Goal: find the pressure at which CuI (zinc blende) has a minimum direct gap of 1.63 eV within 0.02 eV, using SCAN calculations in GPAW. Runs are possible only at 0, 2, 4 and 8 GPa.

Starting at 0 GPa yields 1.52 eV. A first run at the outermost setting fell short, giving a value that was too low. Settings on the opposite side are all that remain. At 2 GPa, the result is 1.63 eV. The target of 1.63 eV is met within the tolerance, and the search is complete after two runs.